Calculations with PET-MAD-S 1.6+D3(BJ) in UPET are used to find the pressure at which AlGa2B3N6 (Amm2) has a lattice parameter b of 2.7416 Å, within 0.0030 Å. Runs are restricted to 0, 1.5, 3 and 6 GPa.

At 0 GPa, a value of 2.7694 Å is obtained in the first run.

Because pressure usually shortens the lattice parameters, and the value so far is too high, the search was moved to 3 GPa. A value of 2.7506 Å was found.

The direction of the last step was correct, though not sufficient. At 6 GPa, further along, 2.7357 Å is obtained.

2.7416 Å is bracketed by the results for 3 GPa and 6 GPa, two neighbouring settings, but neither result is within the tolerance, so no setting is found. The nearest result, 2.7357 Å, was obtained for 6 GPa. Interpolation along a straight line between the two gives about 4.8 GPa.